Calculations with G0W0@PBE in VASP are used to find out at which shear strain between [001] and [110] the minimum direct gap of SiC (zinc blende) equals 5.418 eV, within 0.010 eV. These calculations start from structures that had already been relaxed with PBE. Only the following settings are available for runs: 0, +1.2, +2.4 and +3.6 %.

At 0 %, the starting point, the result is 5.593 eV. The result at the extreme setting exceeds the target, which leaves settings on a single side. Of these, +1.2 % is the next to run, and it returns 5.514 eV. Drawing a straight line through the last two results, we expect the target near +2.7 %. We run at +2.4 %, the closest setting available, and obtain 5.425 eV. Since this is within the tolerance, the search is finished after three runs.